**A search through crystals of space group R3m for a given maximum zone-centre phonon frequency without LO shift**

Calculations with PET-MAD-S 1.6 in UPET, one candidate at a time, are used to find which of 8 crystals of space group R3m has a maximum zone-centre phonon frequency without LO shift of 487 cm⁻¹, allowing 10 cm⁻¹.

The table below gathers the bulk modulus of each candidate, taken from earlier calculations.

```
candidate	bulk modulus (GPa)
Zn2Cd2Te3Se	44.00
Al5As4P	69.96
Zn5Cd2Se7	55.91
GaAlSb2	49.97
BeGeAs2	67.41
HfTi3As3C	145.14
GaAlP2	79.61
GaAlAs2	66.52
```

In earlier calculations on crystals of space group R3m, a higher bulk modulus has mostly been accompanied by a higher maximum zone-centre phonon frequency without LO shift, which gives the search a sensible direction.

For Zn5Cd2Se7, the first crystal tried, the result is 241 cm⁻¹. Since the value is below the target, the search moves to a crystal with a higher bulk modulus, namely HfTi3As3C (145.14 GPa), which gives 488 cm⁻¹. The result sits close enough to the target to settle the matter, and the search ends with this crystal after two runs.